Screening crystals of two elements for a target volume per atom

The task was to identify which of 15 crystals of two elements has a volume per atom of 14.2 Å³ within 0.9 Å³. The volume per atom was computed successively for individual candidates with rev-vdW-DF2 in VASP.

The mean atomic mass of each candidate is already known and is listed below.

```
candidate,structure,mean atomic mass (u)
AlI,C2/m,77
CrN,WC type,33
HfC,P3m1,95
AsN,Cmc2_1,44
PbO,zinc blende,112
ZnAu,CsCl type,131
MoCl3,C2/m,51
PbSe,Cmcm,143
ZnI2,CdI2 type,106
GaTe,zinc blende,99
BaSn2,CdI2 type,125
HgBr,rock salt,140
RuO4,P-43n,33
AlNi,CsCl type,43
MoN,I4/mmm,55
```

For crystals of two elements, earlier results indicate that the volume per atom is mostly larger where the mean atomic mass is higher. The search made use of this relation.

We began with PbO, for which the volume per atom is 22.2 Å³.

Since the result is too high, AlI, whose mean atomic mass is lower at 77 u, was calculated next, giving 31.4 Å³.

The outcome for AlI does not follow the rule of thumb, suggesting that the mean atomic mass accounts for only part of the variation. To lower the result, we selected a crystal with a lower mean atomic mass: CrN, at 33 u. Its calculation yields 8.0 Å³.

Fitting a straight line to the last two points, the target corresponds to a mean atomic mass near 45 u. AsN, at 44 u, is the nearest candidate left and yields 14.9 Å³.

This agrees with the target of 14.2 Å³ within the tolerance, so this crystal is the one sought, identified after four runs.